Using Quantum ESPRESSO with PBEsol, we searched for the pressure that brought the lattice parameter c of TaVS5 (I4mm) to 10.1132 Å, within a tolerance of 0.0900 Å. Only the settings 0, 1.5, 3, 4.5 and 6 GPa were available for the calculations.

A first calculation was performed at 0 GPa and yielded 11.0733 Å. The value obtained so far was too high. Since pressure usually shortens the lattice parameters, the search moved to 1.5 GPa, which gave 10.8235 Å. A linear estimate based on the last two runs gave about 5.8 GPa, and the next calculation was made at the nearest setting, 6 GPa. It gave 9.3616 Å. A linear estimate from the last two runs placed the target near 3.7 GPa. The run at 3 GPa, the closest available setting, yielded 10.5286 Å. Drawing a straight line through the last two points gave an estimate of about 4.1 GPa. The nearest available setting was 4.5 GPa, which gave 10.1245 Å. This value fell within the tolerance, so the search was concluded after five runs.